# Looking through crystals that contain calcium for a given formation energy

Among 11 crystals that contain calcium, I searched for one with a formation energy of −2.9780 eV/atom, within 0.1000 eV/atom. The calculations used PBE in GPAW, one candidate per run.

The volume per atom of every candidate is already known from earlier calculations. I have listed them below.

| candidate | structure | volume per atom (Å³) |
|---|---|---|
| BaCa2F6 | Immm | 16.10 |
| CaMoGeO6 | P312 | 12.76 |
| CaHfAl2O6 | R32 | 10.14 |
| CaPbSe2 | R-3m | 28.45 |
| CaZn3O4 | Amm2 | 14.17 |
| CaAlAgAs2 | Pmmm | 27.78 |
| CaHgGeSe3 | P-6 | 32.62 |
| CaZnF4 | I4_1/a | 13.37 |
| CaZrNi6Si4 | P6/mmm | 13.66 |
| Ca2BiBr | P-6m2 | 34.37 |
| Ca4Li4SbAs2P | Fmm2 | 22.53 |

Earlier results for crystals that contain calcium show that those with a larger volume per atom mostly have a higher formation energy. I used that to choose among the candidates.

CaMoGeO6 came first. Its formation energy is −2.1136 eV/atom.

The value is too high. Next came CaHfAl2O6, with a smaller volume per atom of 10.14 Å³. That gives −2.9955 eV/atom.

That matches the target of −2.9780 eV/atom. The search ends with this crystal, after two runs.